We're searching for the strain along [001] under uniaxial stress that gives SiGe2Sn3N8 (C2/m) a band gap of 0.943 eV, plus or minus 0.008 eV, by running PBEsol in VASP at several settings. Runs exist for -1, 0, +1 and +2 %. Those are the only settings we can pick from.

At −1 %, the first calculation comes out at 1.107 eV. So the opening run was at the edge of the range, and it gave too high a value. There is no room to go further out, which means every remaining candidate is on one side. We take +1 % next and get 1.012 eV. Using a straight line through the two latest runs, we'd expect the target at about +2.5 %. We run the nearest setting, +2 %, and get 0.943 eV. So the result falls within the tolerance, and the search is finished after three runs.